Which pressure gives Al (fcc) a change in volume per atom of -4.258 %, within 0.200 %? This is determined with r2SCAN in VASP. Runs are possible only at the following settings: 1.5, 3, 4.5 and 6 GPa.

The search starts at 6 GPa, with a result of -5.495 %. Run one, at the limit of the range, gave too low a value, which leaves the settings on one side. Of these, 4.5 GPa is next and yields -4.269 %. That meets the target: 4.5 GPa, with -4.269 %.